At which biaxial strain in the (100) plane does the mean nearest-neighbour distance of Ti5CoSb2 (I4/mcm) reach 2.619 Å, within 0.003 Å? PBE calculations in the unnamed plane-wave code answer this. The entries for this crystal cover -3, -1.5, 0, +1.5 and +3 % and no other settings.

First run: 0 %, giving 2.603 Å. The current result is too low, and stretching a crystal usually moves its atoms apart. The search therefore moves to +3 %. This gives 2.634 Å. A straight line through the last two runs reaches the target at about +1.5 %. The nearest available setting, +1.5 %, gives 2.620 Å. The run at +1.5 % gives 2.620 Å, which meets the target of 2.619 Å.